## ThAs (rock salt) and the share of Th replaced by Sc needed for a target volume per atom

At which share of Th replaced by Sc does the volume per atom of ThAs (rock salt) reach 27.120 Å³, within 0.300 Å³? Calculations with r2SCAN in VASP 6.6.1 answer this. We can compute the crystal only at 0, 25, 50, 75 and 100 %.

We start at 25 % and obtain 26.114 Å³. Too low. To find the direction, we add a run at 75 % and obtain 22.965 Å³. A straight line through the last two runs reaches the target at about 9 %. The nearest available setting is 0 %, and it gives 27.165 Å³. The value falls inside the tolerance around the target, which ends the search after three runs.